Search over share of Si replaced by Ge for a chosen density in Pd2Si (P-62m)

The question is which share of Si replaced by Ge gives Pd2Si (P-62m) a density of 10.76 g/cm³, within 0.06 g/cm³. It is answered by calculations with PBEsol, carried out in the unnamed plane-wave code. Calculations are available only at the following settings: 0, 33.3, 66.7 and 100 %.

The first setting tried is 33.3 %, and the value there is 10.00 g/cm³.

Too low so far. To find out which way to move, a second run is made at 0 %, and it yields 9.62 g/cm³.

A linear estimate based on the last two runs gives about 100 %. Taking the nearest available setting, 100 %, the result is 10.73 g/cm³.

As this falls within the tolerance, the search is complete.